## Finding the strain along [1-100] under uniaxial stress that gives Si3Sn (P3m1) the volume per atom I want

The aim is to locate the strain along [1-100] under uniaxial stress for which the volume per atom of Si3Sn (P3m1) comes to 23.57 Å³ within 0.02 Å³, using PBEsol in VASP 6.6.1. The calculations can only be done at 0, +1.2, +2.4 and +3.6 %, not at values in between.

Starting at 0 %, the calculation yields 23.26 Å³.

Because stretching a crystal usually gives it more volume, a result that is too low points toward +2.4 %. Running that setting gives 23.58 Å³.

That falls within the tolerance, so no further runs are needed.